The question is which of 10 crystals that contain strontium has a formation energy of −1.2247 eV/atom, to within 0.0900 eV/atom. The formation energy is calculated for one candidate at a time with CP2K at the PBE level. For each candidate the volume per atom has been computed before, and the results are set out here.

| candidate | structure | volume per atom (Å³) |
|---|---|---|
| SrScGeH | P-6m2 | 21.5 |
| Sr3TiMoO8 | R3m | 15.7 |
| SrCaTi2O6 | Amm2 | 12.2 |
| BaSrZrSnO6 | Pmmm | 14.8 |
| Sr2SiCO6 | R32 | 16.1 |
| BaSrCaReS6 | I-4 | 24.6 |
| Sr2HfPbO6 | Fm-3m | 15.0 |
| SrCd | CsCl type | 34.8 |
| Sr2HfRuO6 | I4/m | 13.2 |
| SrZn2As2 | P4/nmm | 22.0 |

The choice is guided by earlier results for crystals that contain strontium, in which the formation energy is mostly higher where the volume per atom is larger.

The first candidate is SrCd, whose formation energy comes out at −0.3145 eV/atom.

To lower the result, a candidate with a smaller volume per atom is needed, and BaSrCaReS6 (24.6 Å³) is calculated next, giving −1.2598 eV/atom.

The result agrees with the target of −1.2247 eV/atom to within the tolerance, so this crystal is the one required.